Identification of a crystal with a prescribed effective electron mass among crystals of three elements

Among 12 crystals of three elements, the one with an effective electron mass of 0.16 mₑ, within 0.04 mₑ, is sought. The effective electron mass is calculated for one candidate at a time with HSE06 in the unnamed plane-wave code.

Earlier calculations provide the band gap of every candidate, as summarised in the table below.

| candidate | structure | band gap (eV) |
|---|---|---|
| ScAuO2 | R-3m | 2.95 |
| CuBiO2 | R-3m | 1.70 |
| CdPbO3 | R-3 | 1.26 |
| GaCuTe2 | I-42d | 1.32 |
| LuSbO4 | I4_1/a | 4.32 |
| AgBSe2 | I-42d | 2.65 |
| CaGeO3 | cubic perovskite | 2.81 |
| MnNiF6 | R-3 | 3.77 |
| MgWN2 | P6_3/mmc | 1.56 |
| RbNbO3 | R3m | 4.24 |
| LaCuO2 | R-3m | 3.87 |
| ZnGeP2 | P-4m2 | 0.92 |

The choice of the next candidate was guided by earlier results for crystals of three elements, according to which the effective electron mass mostly rises with the band gap.

The calculation for LaCuO2, chosen as the first candidate, gives 0.69 mₑ.

As the value exceeds the target, a candidate with a smaller band gap is chosen, namely CaGeO3 (2.81 eV), which yields 0.24 mₑ.

A straight line through the last two results places the target at a band gap of about 2.62 eV. Of the remaining candidates, AgBSe2 (2.65 eV) comes closest and gives 0.35 mₑ.

Contrary to the expected trend, the value for AgBSe2 lies further from the target. This shows that the band gap is not the only relevant factor, and further candidates are calculated. With the result above the target, CuBiO2 is selected next for its smaller band gap of 1.70 eV. This yields 0.43 mₑ.

The result for CuBiO2 departs from the target despite the rule of thumb. Since the band gap is evidently not all that matters, the search is continued with the remaining candidates. Since the value is too high, the search moves to a smaller band gap. For CdPbO3, with 1.26 eV, 0.16 mₑ is obtained.

As this value lies within the tolerance of the target, the search among the crystals was concluded with this candidate.